This search determines the share of Se replaced by S that brings the lattice parameter c of Na2MgSe2 (P-4m2) to 6.61 Å, within 0.02 Å. Calculations use PBEsol and are performed in VASP. Runs are available only at the following settings: 0, 25, 50, 75 and 100 %.

The initial calculation at 50 % yields 6.52 Å. Since the value falls short of the target and a single point gives no slope, a run at 75 % follows. Result: 6.45 Å. A straight line through the two most recent results crosses the target at approximately 18 %. Calculated at 25 %: 6.61 Å. The tolerance is met. No further runs are made.

Runs, in chronological order:

| share replaced (%) | c (Å) |
|---|---|
| 50 | 6.52 |
| 75 | 6.45 |
| 25 | 6.61 |